We have been determining, by calculation with PET-MAD-S 1.6+D3(BJ) in UPET, which biaxial strain in the (0001) plane gives SnS2 (R-3m) a maximum zone-centre phonon frequency without LO shift of 381 cm⁻¹ to within 1 cm⁻¹. The calculations could only be carried out at -1.6, -0.8, 0, +0.8 and +1.6 %, so the answer has to be read from these settings.

The search opened with a run at 0 %, which gave 371 cm⁻¹. That was lower than wanted, but one run could not show which way to go, so we probed at +0.8 % as well and found 365 cm⁻¹. A straight line through the last two runs reaches the target at about −1.33 %. The nearest available setting is −1.6 %, and the run there gave 381 cm⁻¹. This brought the search to an end after three runs: the setting −1.6 % gives 381 cm⁻¹, as close to 381 cm⁻¹ as required.